# Which of the films with (11-20) faces has the wanted surface energy

The target is a surface energy of 0.9 J/m², with a tolerance of 0.1 J/m², among 11 films with (11-20) faces. Each candidate is calculated separately with PBE in GPAW.

Earlier calculations already provide the mean nearest-neighbour distance of all candidates:

| candidate | crystal structure | film | mean nearest-neighbour distance (Å) |
|---|---|---|---|
| NiAs(11-20) | NiAs type | 11.0 Å | 2.381 |
| CoAuAs2(11-20) | P-3m1 | 7.7 Å | 2.402 |
| Si3C(11-20) | P3m1 | 5.1 Å | 1.980 |
| Ga3As2P(11-20) | P3m1 | 7.9 Å | 2.428 |
| NaCoO2(11-20) | R-3m | 8.8 Å | 2.003 |
| YTe(11-20) | NiAs type | 10.6 Å | 3.016 |
| Y2Se2S(11-20) | P-6m2 | 4.4 Å | 2.676 |
| InN(11-20) | wurtzite | 7.2 Å | 2.118 |
| Cd2SeS(11-20) | R-3m | 8.0 Å | 2.587 |
| In2SbP(11-20) | R3m | 4.4 Å | 2.598 |
| GeSiC2(11-20) | R3m | 6.4 Å | 1.703 |

The choice follows a trend seen in earlier results for films with (11-20) faces: those with a larger mean nearest-neighbour distance mostly have a lower surface energy.

First up is GeSiC2(11-20). Its surface energy comes out at 1.8 J/m². The last result lies above the target. Going to a larger mean nearest-neighbour distance, the choice is CoAuAs2(11-20) with 2.402 Å, giving 0.6 J/m². The straight line through the two most recent results crosses the target at a mean nearest-neighbour distance of about 2.227 Å. InN(11-20), at 2.118 Å, is the closest candidate left and gives 1.2 J/m². From the last two results, the linear estimate is a mean nearest-neighbour distance of about 2.260 Å. Among those left, NiAs(11-20) is nearest with 2.381 Å. It gives 0.9 J/m². This is close enough to 0.9 J/m², and the search ends here after four runs.